The goal is to find the pressure that gives TaNbO4 (Cmmm) a lattice parameter b of 6.9226 Å, within 0.0070 Å. Calculations with r2SCAN in VASP are used for this. Results can be computed for 0, 5, 10 and 20 GPa, but not for any other setting.

The first calculation is at 20 GPa. The result is 6.8656 Å. So far the result is too low. Since pressure usually shortens the lattice parameters, the next setting should be 5 GPa. The run with 5 GPa gives 6.9613 Å. A straight line through the last two runs reaches the target at about 11.1 GPa. The nearest available setting is 10 GPa. It gives 6.9269 Å. This result is within the tolerance of the target. The search ends here.